# On the biaxial strain in the (001) plane required for a given density of TaNO (C2/m)

Calculations with PBEsol, performed in VASP, are used to determine the biaxial strain in the (001) plane at which TaNO (C2/m) attains a density of 8.51 g/cm³, to within 0.02 g/cm³. The set of settings at which calculations were possible is limited to -1.6, -0.8, 0, +0.8 and +1.6 %.

At 0 %, the initial run yields 8.70 g/cm³. The search has so far produced a value that is too high. As stretching a crystal usually lowers its density, the next run is made at +1.6 %, which returns 8.50 g/cm³. With this result inside the tolerance, the search is complete after two runs.